At what isotropic strain does the pressure of CsSnI3 (cubic perovskite) reach -0.82 GPa, within 0.05 GPa? Calculations with PBEsol in the unnamed plane-wave code answer this. Only +0.6, +1.2, +1.8, +2.4 and +3 % are open to calculation.

We start at +3 % and get -1.30 GPa. Current value: too low. Because compressing the lattice raises the pressure, we move to +2.4 %. Result: -1.09 GPa.

A linear estimate from the last two points gives about +1.63 %. We run the closest available setting, +1.8 %, and get -0.85 GPa. That is within the tolerance, so no further run is needed. Total: three runs.